I looked for the share of Zr replaced by Ta at which ZrB2 (P6/mmm) has a transverse speed of sound of 4.1 km/s, allowing 0.1 km/s either way, using PBEsol in VASP 6.6.1. Runs are possible only at the following settings: 0, 33.3, 66.7 and 100 %.

A first run at 66.7 % gave a value of 4.7 km/s. Since the value was too high and the direction was not yet known, I made a second run at 33.3 %, obtaining 5.3 km/s. This step went in the wrong direction, so I tried 100 % on the other side. The result was 4.2 km/s. As this is within the tolerance, no further runs were needed. The search took three runs in total.